The task: find the pressure at which CdS (zinc blende) has a volume per atom of 24.5 Å³, to within 0.1 Å³. Each run is an r2SCAN calculation in GPAW. Only the settings 0, 2, 4 and 8 GPa are available for runs.

A first run at 0 GPa gives 25.3 Å³.
So far the result is too high. We know that pressure lowers the volume per atom, so we move to 4 GPa and get 23.9 Å³.
From the last two runs, a linear estimate puts the target at about 2.3 GPa. At 2 GPa, the nearest available setting, the result is 24.5 Å³.
The result is within the tolerance, so no more runs are needed. The search took three runs.